Using MACE-MPA-0 in MACE 0.3.16, we looked for the biaxial strain in the (010) plane at which the mean nearest-neighbour distance of MnSnBi (Fmmm) comes to 2.903 Å, allowing a deviation of 0.002 Å. Calculations are available only at -2.25, -1.5, -0.75 and 0 %, so the answer is limited to these settings.

The first run, at −2.25 %, gives 2.866 Å. It is known that stretching a crystal usually moves its atoms apart. As the value so far is too low, the search turned to −1.5 %, where the result was 2.878 Å. A linear estimate from the last two runs points to about +0.06 %. We used 0 %, as near to this as possible, and found 2.903 Å. That is close enough to the target, 2.903 Å, and the search stops here after three runs.